## A target formation energy among crystals that contain tantalum

We have 12 crystals that contain tantalum. We want one whose formation energy is -2.38 eV/atom, give or take 0.10 eV/atom. Candidates are calculated one by one with PBEsol in VASP 6.6.1.

Below is the mean nearest-neighbour distance for each candidate. These values come from earlier calculations.

| candidate | mean nearest-neighbour distance (Å) |
|---|---|
| Ti2TaAl3 (Pmmm) | 2.7901 |
| TaCrN2 (Pmm2) | 2.1113 |
| TiTaO4 (I4_1md) | 1.9900 |
| BaTa3O6 (R3m) | 2.1167 |
| TaVS2 (R-3m) | 2.4621 |
| TaNb3Bi4 (Pmm2) | 2.8520 |
| TaNbSe5 (I4mm) | 2.4264 |
| HfTaSiO6 (Imm2) | 2.0020 |
| ScTaBO (P-6m2) | 2.2460 |
| TaMoO4 (P-42_1m) | 1.9864 |
| Ta2CoCuSn2 (P3m1) | 2.6147 |
| Ti2TaVSi6Ge2 (C2) | 2.5223 |

In crystals that contain tantalum, mean nearest-neighbour distance and formation energy mostly move together. Those with a larger mean nearest-neighbour distance tend to have a higher formation energy. We choose with this in mind.

1. Start with TaVS2. The calculated formation energy is -0.56 eV/atom.
2. The result is above the target. We move to TaMoO4, with a smaller mean nearest-neighbour distance of 1.9864 Å. Its result is -2.38 eV/atom.

That matches -2.38 eV/atom. The search ends after two runs.